Using PBEsol in GPAW 26.7.0, we look for the pressure that brings the change in volume per atom of CsAuBr2Cl (Cm) to -6.6 %, within 0.3 %. We're limited here, because the only settings available for a run are 0.5, 1, 1.5 and 2 GPa.

Our opening run at 1 GPa yields -4.8 %.

Too high, but one run alone doesn't show the direction, so we try 1.5 GPa next and get -6.7 %.

This lands close enough to -6.6 %, so we are done after two runs.

Exactly -6.6 % would come at about 1.474 GPa, interpolating between the runs.